At which biaxial strain in the (111) plane does the mean nearest-neighbour distance of ZnO (zinc blende) reach 2.0113 Å, within 0.0007 Å? We answer this with PET-OMat-S calculations in UPET. Runs can be performed at 0, +1, +2 and +3 %, but not at any intermediate setting.

Starting at 0 %, we obtain 2.0043 Å. Given that stretching a crystal usually moves its atoms apart, we step from a result that is too low to +1 %. There we find 2.0092 Å.

We moved in the right direction but fell short, and try +2 % next. It gives 2.0129 Å. Between the neighbouring settings +1 % and +2 % the result passes through 2.0113 Å, yet neither run falls within the tolerance. Of the two, +2 % is closer, giving 2.0129 Å. Interpolating linearly, we expect the target at roughly +1.6 %.